# Finding the pressure that gives Li4BrCl3 (R-3m) a chosen band gap

The question here is which pressure brings the band gap of Li4BrCl3 (R-3m) to 5.35 eV, with a tolerance of 0.02 eV. The runs were done with PBEsol in FLEUR. Structure relaxation had been done separately, with PBE. The set of possible settings is limited to 0, 2, 4 and 8 GPa.

The first run, at 0 GPa, gives 4.86 eV.

Since the first run already used a setting at the edge of the range and gave too low a value, only one direction is left. The run with 4 GPa gives 5.27 eV.

The last step went the right way but not far enough, so we go further, to 8 GPa. It gives 5.35 eV.

This result is close enough to 5.35 eV, so we stop here.